Which of these 12 crystals that contain gallium has a band gap of 1.50 eV, within 0.10 eV? We'll check them one by one, using HSE06 in VASP 6.6.1. We didn't relax the structures in this step. They'd been relaxed with r2SCAN before. We don't have to calculate the mean atomic mass. It's already known for every candidate:

```
candidate             mean atomic mass (u)
Mg2Sc3GaO8 (R-3m)                     27.2
Zn3Ga3SbAs2S3 (Cm)                    64.4
GaInN2 (P3m1)                         53.1
Ga3In2As5 (I-4m2)                     81.3
AlGaIn2As4 (Amm2)                     78.3
Ga2Cu (P4/mmm)                        67.7
Al2GaInSbN3 (P1)                      50.3
Ga3AlN4 (R3m)                         36.5
GaIn3N4 (Pm)                          58.8
Al2GaIn5Sb2P6 (Fmm2)                  70.4
GaIn3Te2Se2 (F222)                   103.4
AlGa2As3 (P3m1)                       65.2
```

Earlier results on crystals that contain gallium tell us something. Mean atomic masses and band gaps mostly move in opposite directions there. A higher mean atomic mass points to a smaller band gap. That guides the search. For Mg2Sc3GaO8, the band gap is 5.46 eV. That's our starting point. The value is too high, so we move to a higher mean atomic mass. We take AlGaIn2As4 (78.3 u) and get 0.97 eV. A linear estimate from the last two results says: mean atomic mass near 72.3 u. The nearest candidate left is Al2GaIn5Sb2P6, with 70.4 u. Result: 1.06 eV. Put a straight line through the last two results. It puts the target at a mean atomic mass of about 31.8 u. Of those left, Ga3AlN4 comes closest, at 36.5 u. It gives 3.48 eV. The straight line through the last two results hits the target near 64.2 u in mean atomic mass. Of the crystals left, Zn3Ga3SbAs2S3 is nearest, with 64.4 u. It comes out at 1.50 eV. This crystal fits. The search ends here.